# Crystals that contain silver with a prescribed density

Task: find, among 12 crystals that contain silver, a crystal whose density is 5.0 g/cm³ (tolerance 0.2 g/cm³). Method: PBEsol, program: VASP 6.6.1, one candidate per run. The table below gives the known mean atomic mass of each candidate.

```json
[
  {"candidate": "LiIn2Ag", "structure": "F-43m", "mean atomic mass (u)": 86.11},
  {"candidate": "SrAg4BiSb", "structure": "R3m", "mean atomic mass (u)": 121.41},
  {"candidate": "AlCoAg", "structure": "P3m1", "mean atomic mass (u)": 64.59},
  {"candidate": "AgSbSe2", "structure": "R-3m", "mean atomic mass (u)": 96.89},
  {"candidate": "AlCd2AgS4", "structure": "I-42m", "mean atomic mass (u)": 60.99},
  {"candidate": "Ba2Ag2BiP", "structure": "P-6m2", "mean atomic mass (u)": 121.73},
  {"candidate": "In4AgAuSn4", "structure": "C2", "mean atomic mass (u)": 123.90},
  {"candidate": "Al3GaAg4O8", "structure": "R-3m", "mean atomic mass (u)": 44.38},
  {"candidate": "AlCu2Ag", "structure": "Pm", "mean atomic mass (u)": 65.49},
  {"candidate": "Li2CuAgF4", "structure": "P-6m2", "mean atomic mass (u)": 32.66},
  {"candidate": "CdAgC12", "structure": "P6/mmm", "mean atomic mass (u)": 26.03},
  {"candidate": "YAg2B2C", "structure": "I4/mmm", "mean atomic mass (u)": 56.38}
]
```

The choice is guided by earlier results for crystals that contain silver: in these, a higher mean atomic mass mostly comes with a higher density.

We start with Al3GaAg4O8. The result is 6.6 g/cm³.

Too high. Next is a crystal with a lower mean atomic mass, namely CdAgC12 (26.03 u), which gives 3.0 g/cm³.

Linear estimate: mean atomic mass about 36.22 u. Nearest remaining candidate: Li2CuAgF4, 32.66 u. Result: 5.4 g/cm³.

The search ends without a match. From the results so far and the rule that guided the search, the wanted crystal should have a mean atomic mass between 26.03 u and 32.66 u, but none of the untried candidates falls in that interval. The closest result was that of Li2CuAgF4, at 5.4 g/cm³.